Finding a target minimum direct gap among crystals that contain scandium

We look for a crystal with a minimum direct gap of 3.88 eV within 0.10 eV among 8 crystals that contain scandium. Each candidate gets its own PBE calculation in Quantum ESPRESSO 7.5.

We start from the mean nearest-neighbour distance of the candidates, which earlier calculations provide and the following table shows.

| candidate | structure | mean nearest-neighbour distance (Å) |
|---|---|---|
| Sc2GaInO6 | P-3m1 | 2.08 |
| ScAlN2O8 | C2 | 1.47 |
| ScNbPb2O6 | Pmm2 | 2.04 |
| YSc2GaN4 | P4/mmm | 2.14 |
| La2ScAlO6 | R-3 | 2.05 |
| YScGa4N6 | Cm | 2.00 |
| NaScW2O8 | I-4 | 1.90 |
| Sc4AlInN6 | Cmmm | 2.18 |

We let earlier results guide the choice: for crystals that contain scandium, the minimum direct gap is mostly smaller where the mean nearest-neighbour distance is larger. The first candidate is YSc2GaN4, and its minimum direct gap comes out as 0.30 eV. Since the value is too low, we choose ScAlN2O8, with a smaller mean nearest-neighbour distance of 1.47 Å, and obtain 3.93 eV. This meets the target 3.88 eV, so this crystal is the one we look for. The search ends after two runs.